**Identifying a crystal with the target density among crystals that contain cobalt**

Among 12 crystals that contain cobalt, we look for one with a density of 8.16 g/cm³ within 0.20 g/cm³, calculating candidates one at a time with PET-OMAD-S in UPET.

Known values of mean atomic mass for the candidates are given below.

| candidate | structure | mean atomic mass (u) |
|---|---|---|
| Hf2CoNi3Si4 | Cm | 70 |
| Ga2CoRu | Heusler | 75 |
| InCo2Sb | C2/m | 89 |
| Co3NiSi8 | Pmmm | 38 |
| CoNiSi4 | R-3m | 38 |
| ZrCo6Ge6 | P6/mmm | 68 |
| CoNiSiGe | Pmc2_1 | 55 |
| AlCoAg | I4mm | 65 |
| Co9S8 | Fm-3m | 46 |
| CoCuSi2 | Pmc2_1 | 45 |
| CoNiSi2 | Pmc2_1 | 43 |
| CoNiMoSi6 | I4mm | 42 |

Among crystals that contain cobalt, a higher mean atomic mass has mostly gone with a higher density in earlier results. The choice is guided by this. For the first candidate, CoNiSi4, the density is 5.01 g/cm³. Too low. The next candidate has a higher mean atomic mass: ZrCo6Ge6, at 68 u, gives 8.83 g/cm³. A straight line through the last two points gives a mean atomic mass of about 63 u. We take AlCoAg, whose mean atomic mass of 65 u is nearest among those left, and obtain 8.03 g/cm³. It is thus the crystal sought, identified after three runs.